Search for a given longitudinal speed of sound among crystals of four elements

The search looked for a longitudinal speed of sound of 4.1 km/s, within 0.1 km/s, among 10 crystals of four elements. Each candidate was calculated in turn in MACE at the MACE-MPA-0 level.

The following table gives the known mean atomic mass of each candidate.

| candidate | structure | mean atomic mass (u) |
|---|---|---|
| GaIn4As2P3 | R3m | 77.18 |
| AlCu3Ag3Sn | Pm | 82.49 |
| BaNbAsO6 | P312 | 44.57 |
| Sr2TiNbO6 | Fm-3m | 41.20 |
| Ga3InSbAs3 | Cm | 83.81 |
| Nb2Cr2CN | P2_1/m | 52.64 |
| Al2Ga3As3N2 | R3m | 51.59 |
| Sr2NbRuO6 | C2/m | 46.52 |
| Co2Ni4PdPt | Pmmm | 81.77 |
| Al4Te2SeS | Pm | 59.27 |

Among crystals of four elements, a higher mean atomic mass had mostly gone with a lower longitudinal speed of sound in earlier results. The choice was guided by this.

1. The first candidate was Sr2TiNbO6, whose longitudinal speed of sound came out as 7.4 km/s.
2. The result was too high, so a crystal with a higher mean atomic mass was taken next: Co2Ni4PdPt, whose mean atomic mass is 81.77 u. It gave 5.5 km/s.
3. A candidate with a higher mean atomic mass was needed because the result was too high. Ga3InSbAs3, with 83.81 u, gave 4.1 km/s.

The crystal therefore met the requirement, and the search stopped here.